At which biaxial strain in the (001) plane does GeSnO4 (Cmmm) have a minimum optical phonon frequency of 113.03 cm⁻¹, within 0.50 cm⁻¹? The calculations below, done with PBEsol in VASP, answer this. The available settings for runs are -0.5, 0, +0.5 and +1 %, and no others.

I started at 0 %, which gives 116.37 cm⁻¹. The value lies above the target. To learn which way to go, a second run was made at +0.5 %, giving 119.64 cm⁻¹. A linear estimate through the last two runs gives about -0.51 %. -0.5 % is the nearest setting there, with 112.81 cm⁻¹. The result is within the tolerance. The search is finished after three runs.